**Tuning the mean nearest-neighbour distance of Si5GeN8 (Pm) by means of the share of Si replaced by Sn**

Target: a mean nearest-neighbour distance of 1.843 Å for Si5GeN8 (Pm), within 0.010 Å. The setting varied is share of Si replaced by Sn, and each run is carried out with PBE in the unnamed plane-wave code. No intermediate settings are available, as runs are limited to 0, 20, 60, 80 and 100 %.

We start at 0 %, which gives 1.750 Å. With the first run at the limit of the range giving too low a value, the remaining settings all lie on one side of it. Of these, 60 % is taken next. The result is 1.847 Å. The run at 60 % gives 1.847 Å, which is close enough to 1.843 Å. In total, two runs were needed. For reference, interpolating between runs places exactly 1.843 Å at around 57.5 %.